Suppose we need the density of VW4Si7Ge3 (Cm) to be 9.7 g/cm³, within 0.1 g/cm³. Calculations with PBEsol in the unnamed plane-wave code tell us which biaxial strain in the (100) plane achieves this. Calculations are available only at the following settings: -3.6, -2.4, -1.2 and 0 %.

The first run, at -3.6 %, gives 10.3 g/cm³.

The value so far is too high. Since stretching a crystal usually lowers its density, the next setting to try is -2.4 %, which gives 10.1 g/cm³.

Drawing a straight line through the two most recent results, the target lies at roughly 0.0 %. At the nearest setting, 0 %, the result is 9.7 g/cm³.

The result lies within the tolerance of the target value, so no further runs are needed.